Si3GeC6 (Cm): reaching a target mean nearest-neighbour distance by varying the biaxial strain in the (001) plane

We want to find the biaxial strain in the (001) plane at which the mean nearest-neighbour distance of Si3GeC6 (Cm) reaches 1.7135 Å, within 0.0010 Å. To answer this, we run PBE calculations in GPAW 26.7.0. For this question, results are available only for -2, -1, 0, +1 and +2 %.

We begin at 0 %, which gives 1.7209 Å. We know that stretching a crystal usually moves its atoms apart. With the current value too high, this points to -2 % as the next setting, and the run there gives 1.7076 Å.

By a linear estimate through the last two runs, the target lies near -1.1 %. The run at -1 %, the nearest available setting, gives 1.7141 Å. With this, the target of 1.7135 Å is met within the tolerance, and we stop.